# Screening crystals that contain titanium for a wanted value of formation energy

Here I look among 11 crystals that contain titanium for one with a formation energy of −1.789 eV/atom within 0.100 eV/atom, calculating each candidate in turn with vdW-DF-C09 in SIESTA.

For each candidate I already know the volume per atom from earlier calculations:

| candidate | structure | volume per atom (Å³) |
|---|---|---|
| ZrTiC2 | Pmmn | 11.4 |
| TiWTe2Se2 | P-6m2 | 22.8 |
| Ti4Si3Ge | R3 | 15.3 |
| ZrHfTiN3 | Imm2 | 11.0 |
| Ti4AlW2Sn | R-3m | 16.3 |
| Ti5C2N3 | R-3m | 9.6 |
| Ti2Ni | antifluorite | 16.0 |
| Ti4Cr2AlSn | R-3m | 15.3 |
| Mg2HfTiO6 | Fm-3m | 12.2 |
| TiSn2Se2S4 | C2/m | 22.6 |
| ZrTiPb2O6 | P4mm | 13.4 |

Among crystals that contain titanium, a larger volume per atom has mostly gone with a higher formation energy in earlier results, and this guides my choice.

For Ti2Ni, my first candidate, I obtain 0.089 eV/atom.

Too high. I move to a smaller volume per atom and choose Ti5C2N3 (9.6 Å³), which gives −1.814 eV/atom.

With this I have found the crystal for the target of −1.789 eV/atom after two runs.